## Pd2Ge (P-62m) and share of Pd replaced by Ni: a step-by-step search for a wanted volume per atom

The task is to find the share of Pd replaced by Ni at which Pd2Ge (P-62m) has a volume per atom of 14.7 Å³, give or take 0.2 Å³. We use PBEsol in Quantum ESPRESSO and try one setting after another. Only 0, 33.3, 50, 83.3 and 100 % are available as settings for the runs, and any answer must be chosen from among them.

We begin with a first run at 100 %, which gives 11.5 Å³. Since the first run sat at the edge of the available settings and its value was too low, all remaining candidates lie on one side. Of these, 50 % comes next, and it gives 13.2 Å³. From a linear estimate based on the latest two runs, the target should be reached at about 6 %. We choose 0 % as the nearest setting and obtain 14.7 Å³. That result is close enough to the target, 14.7 Å³, and the search ends after three runs.